The question was which of 9 films with (010) faces had a net spin moment per atom of 1.7 μB, within 0.1 μB. The net spin moment per atom was calculated with PBEsol in GPAW, one candidate at a time. Values of the density of states near the Fermi level, known for each candidate from earlier work, are given in the table below.

<table>
<tr><th>candidate</th><th>crystal structure</th><th>film</th><th>DOS within 0.2 eV of the Fermi level (states/eV per atom)</th></tr>
<tr><td>TiVSi2(010)</td><td>Cmmm</td><td>6.3 Å</td><td>0.801</td></tr>
<tr><td>NbMnP(010)</td><td>Pnma</td><td>7.1 Å</td><td>0.905</td></tr>
<tr><td>NaCoO2(010)</td><td>Pmmn</td><td>8.6 Å</td><td>0.498</td></tr>
<tr><td>Mn2Fe3Co5(010)</td><td>–</td><td>10 Å, Mn at the surface</td><td>1.024</td></tr>
<tr><td>HfTaCrN3(010)</td><td>Imm2</td><td>6.5 Å</td><td>0.399</td></tr>
<tr><td>Fe2Co2NiPt(010)</td><td>Amm2</td><td>7.3 Å</td><td>1.050</td></tr>
<tr><td>FeCoB2(010)</td><td>Pmc2_1</td><td>3.9 Å</td><td>0.927</td></tr>
<tr><td>FeNiF4(010)</td><td>Cmmm</td><td>6.7 Å</td><td>0.910</td></tr>
<tr><td>Co4Rh(010)</td><td>Immm</td><td>3.5 Å</td><td>1.393</td></tr>
</table>

In choosing among the candidates, use was made of earlier results for films with (010) faces: those with a higher density of states near the Fermi level had mostly shown a larger net spin moment per atom. The first crystal calculated was HfTaCrN3(010). Its net spin moment per atom came out at 0.4 μB. The result fell short of the target, and a candidate with a higher density of states near the Fermi level was chosen, NbMnP(010) at 0.905 states/eV per atom. This gave 0.4 μB. The value lay below the target. The next candidate therefore had a higher density of states near the Fermi level: Fe2Co2NiPt(010), with 1.050 states/eV per atom, which gave 1.7 μB. This result met the target of 1.7 μB within the tolerance, so the crystal sought had been identified after three runs.